**Adjusting the maximum zone-centre phonon frequency without LO shift of AlFe (CsCl type) by strain along [001] under uniaxial stress**

The aim is to find the strain along [001] under uniaxial stress at which the maximum zone-centre phonon frequency without LO shift of AlFe (CsCl type) reaches 298.73 cm⁻¹, within 0.50 cm⁻¹. This is determined by calculations with MACE-MPA-0 in MACE. The set of admissible settings is restricted to -2, -1, 0, +1 and +2 %.

At 0 %, the starting point, the calculation returns 294.37 cm⁻¹. This is too low. Since a single run does not show in which direction to move, a second run is made at +2 %, giving 293.70 cm⁻¹.

The change moved away from the target. The search therefore turns to the opposite side, at −2 %, which gives 303.48 cm⁻¹. The target lies between the results at −2 % and 0 %, so the next run is made at −1 %, between the two. It gives 298.83 cm⁻¹. As this lies within the tolerance, the search terminates here.